Finding the pressure at which Cs4Au6S5 (P31m) reaches a target minimum direct gap

The question: at which pressure does the minimum direct gap of Cs4Au6S5 (P31m) reach 2.18 eV, within 0.01 eV? We answer it with PBEsol calculations in the unnamed code. The setting is limited to a fixed set. It can take 0, 0.5, 1 and 2 GPa, and nothing in between.

The first run is at 2 GPa. It gives 2.14 eV. As the first run was made at an end of the range and fell short, there is just one direction left to explore. Trying 1 GPa gives 2.18 eV. This meets the target of 2.18 eV. The search took two runs.